**Results of the formation energy search over crystals of space group R3m**

Among 12 crystals of space group R3m, I looked for one with a formation energy of -3.1018 eV/atom, within 0.0800 eV/atom, calculating one at a time with MACE-MPA-0+D3(BJ) in MACE.

For each candidate, the volume per atom is known from previous calculations:

| candidate | volume per atom (Å³) |
|---|---|
| Zn2Be3Cd2Te7 | 27.26 |
| VCu3Se3S | 20.17 |
| ZnHgS2 | 22.61 |
| Al2AsP | 21.35 |
| Al2O3 | 9.14 |
| Bi4Te3Se3 | 31.21 |
| Sb4Te3S3 | 27.54 |
| Ga2AsP | 21.50 |
| ScBiTeSe2 | 27.10 |
| Bi2Te2S | 30.82 |
| Mg2ZnCdO4 | 10.45 |
| In2AsP | 27.23 |

Among crystals of space group R3m, a larger volume per atom has mostly gone with a higher formation energy in earlier results. That steered which candidate I picked next.

Al2AsP came first and gave -0.4967 eV/atom. To bring the value down, I chose Al2O3, with a smaller volume per atom of 9.14 Å³, and it gave -3.1546 eV/atom. This one fits, and the search ended after two runs.